At what biaxial strain in the (0001) plane does Si5SnC6 (P3m1) have a minimum direct gap of 3.13 eV, within 0.04 eV? HSE06@PBE runs in GPAW 26.7.0 are used to find out. All crystals were relaxed with PBE first. Runs are possible only at -2.4, -1.6, -0.8 and 0 %.

The first run, at 0 %, gives 3.43 eV.

Already at an end of the range, the first run gave a value that is too high. That leaves settings on one side only. Next is -1.6 %, which gives 3.25 eV.

The last two results, joined by a straight line, point to about -2.67 %. At -2.4 %, the closest setting, the value is 3.05 eV.

With -2.4 % and -1.6 % adjacent and the target of 3.13 eV between their results, the search can go no further. Each misses the tolerance. The closer one is -2.4 %, giving 3.05 eV. A line through both results meets the target at about -2.08 %.